At what biaxial strain in the (0001) plane does the in-plane stress of Mo2Se3S (P3m1) reach 5.93 GPa, to within 0.70 GPa? We answer this with calculations using rev-vdW-DF2 in VASP 6.6.1. Runs are available only at -3, -1.5, +1.5 and +3 %, and no intermediate settings may be used.

Starting at -1.5 %, we find -3.59 GPa.
At this stage the value is too low. It is known that more stretching needs more tensile stress, and so the setting +3 % should bring the value closer to the target. The run gives 6.12 GPa.
Since this is close enough to the target of 5.93 GPa, no further runs are needed.
An interpolation between the runs places the exact value of 5.93 GPa at about +2.91 %.